Control of the biaxial strain in the (001) plane to set the minimum direct gap of NaGe3P3 (Pmc2_1)

Calculations with PBE+D3 (CP2K) are used to find the biaxial strain in the (001) plane that brings the minimum direct gap of NaGe3P3 (Pmc2_1) to 1.634 eV, within 0.010 eV. Input structures were relaxed with PBE in a separate step. Calculations are available only at the following settings: -3, -2, -1 and 0 %.

The first setting, -3 %, yields 1.731 eV.

An extreme setting was tried first. Its result was too high, which leaves only the settings on one side of it. Of these, -1 % is run next and gives 1.541 eV.

Taking the last two results as linear gives about -2.0 % for the target. The nearest available setting is -2 %, with 1.637 eV.

With this result inside the tolerance, the search concludes after three runs.

The runs, in chronological order, are summarized in the following table.

```
strain (%)  minimum direct gap (eV)
-3                            1.731
-1                            1.541
-2                            1.637
```